Which of 11 crystals that contain tellurium has a minimum direct gap of 1.342 eV, within 0.030 eV? To answer this, the minimum direct gap was calculated for one candidate at a time with HSE06 in VASP. Before these calculations, the structures had been relaxed with r2SCAN+rVV10. For each candidate, the known mean atomic mass is given in the following table.

| candidate | mean atomic mass (u) |
|---|---|
| Sc2Te2Se (R-3m) | 85 |
| Mo4Te6SeS (P3m1) | 105 |
| GeSb4Te6S (P-3m1) | 113 |
| Sc4GeTe6S (P-3m1) | 88 |
| SiTe (Cmc2_1) | 78 |
| Bi4Sb2Te8S (C2/m) | 142 |
| Sn2TeSe (P2_1/m) | 111 |
| GeBi4Te6S (P-3m1) | 142 |
| GeAs4Te6S (P-3m1) | 97 |
| Sn8TeS7 (Cm) | 81 |
| GeSb4Te7 (P-3m1) | 121 |

Since, for crystals that contain tellurium, a higher mean atomic mass has mostly been found together with a smaller minimum direct gap, this trend served as a guide for the choice.

To begin, Sc2Te2Se is taken, giving a minimum direct gap of 1.790 eV.

Too high. A crystal with a higher mean atomic mass is chosen, Mo4Te6SeS (105 u), and gives 0.615 eV.

The linear estimate based on the last two results is a mean atomic mass of about 93 u. Of the candidates not yet calculated, GeAs4Te6S (97 u) lies nearest and yields 0.588 eV.

With GeAs4Te6S, the result departs from the target instead of approaching it, so the mean atomic mass cannot be the only factor. Since the value falls short, a candidate with a lower mean atomic mass comes next. That is Sc4GeTe6S (88 u), which gives 1.343 eV.

Because this result lies within the tolerance, this crystal is the one sought, identified after four runs.